## GaRu (CsCl type): setting the minimum optical phonon frequency by biaxial strain in the (001) plane

For GaRu (CsCl type), the biaxial strain in the (001) plane is varied until the minimum optical phonon frequency reaches 214.31 cm⁻¹, within 0.80 cm⁻¹. Each value comes from optB88-vdW in CP2K. The calculations can be run at -1.5, -0.75, +0.75 and +1.5 % and at no other settings.

We start at +0.75 % and obtain 205.36 cm⁻¹.

The value is too low. With a single point the direction is unclear, so we try -1.5 %, which gives 214.21 cm⁻¹. This meets the target of 214.31 cm⁻¹ within tolerance, and the search ends after two runs in total.